ZnGeN2 (R-3m): finding the biaxial strain in the (0001) plane that gives a chosen effective electron mass

For ZnGeN2 (R-3m), the aim is an effective electron mass of 0.361 mₑ within 0.010 mₑ. The biaxial strain in the (0001) plane is varied, and each setting is calculated with PBE in CP2K 2026.2. Only the settings -2.4, -1.2, 0 and +1.2 % were available for the runs.

The first run, at −1.2 %, gives 0.399 mₑ. This is too high, and a single run does not show which way to go. A second run at +1.2 % gives 0.568 mₑ. Moving the other way, to −2.4 %, gives 0.365 mₑ. This is within the tolerance, and the search ends with three runs in total.